## Searching among crystals of space group C2/m for a crystal with a chosen Debye temperature

Which of 12 crystals of space group C2/m has a Debye temperature of 190 K, to within 20 K? The Debye temperature is calculated for one candidate after another with PET-OMat-S in UPET 0.3.1.

Listed here is volume per atom for the candidates, as found in earlier calculations.

```
candidate	volume per atom (Å³)
Ge4Sn3Se7	25.0
Pb2SeS	28.5
TaNb3P4	16.5
CoNiCu	11.1
TaV2CrC4	9.6
Zr2HfCN2	12.3
SiGe	22.0
Ni2BC	8.2
Ag2SnPbS4	21.5
ZnGa4Ni	17.1
ZrTi2MoC4	10.9
Fe7Ni	11.5
```

Guiding the choice is a rule from earlier results for crystals of space group C2/m: as volume per atom rises, Debye temperature mostly falls.

A first calculation on SiGe yields 436 K. Too high. Next is Pb2SeS, whose volume per atom of 28.5 Å³ is larger, with a result of 194 K. Being within the tolerance, this crystal concludes the search.